**Density of states near the Fermi level as a criterion for choosing among crystals that contain titanium**

The aim is to identify, among 10 crystals that contain titanium, a crystal with a density of states near the Fermi level within 0.02 states/eV per atom of 0.36 states/eV per atom. The density of states near the Fermi level is obtained with r2SCAN in VASP 6.6.1 for a single candidate at a time.

Previous calculations have established the volume per atom of all candidates. The values are collected in the table that follows.

```
candidate                  volume per atom (Å³)
TiNbSi2 (Pmmm)                             15.1
Ti4AlSiC2 (P-6m2)                          13.4
TiNbN2 (P4/mmm)                            10.2
LaTiO3 (cubic perovskite)                  12.2
TiAl2Ag (P3m1)                             16.4
TiAlIr4 (F-43m)                            15.8
TiRu (Imma)                                14.6
TiCoSi (half-Heusler)                      14.2
TiTaSi2 (P4/mmm)                           16.7
ZrHfTiN3 (I4mm)                            11.2
```

For crystals that contain titanium, previous results indicate that the density of states near the Fermi level is mostly higher where the volume per atom is larger. The choice of the next candidate is based on this trend.

TiAl2Ag is calculated first and gives 0.89 states/eV per atom. A smaller volume per atom is called for, as the last value was too high. For Ti4AlSiC2, with a volume per atom of 13.4 Å³, the calculation gives 0.37 states/eV per atom. This crystal is the one sought, and the search concludes after two runs.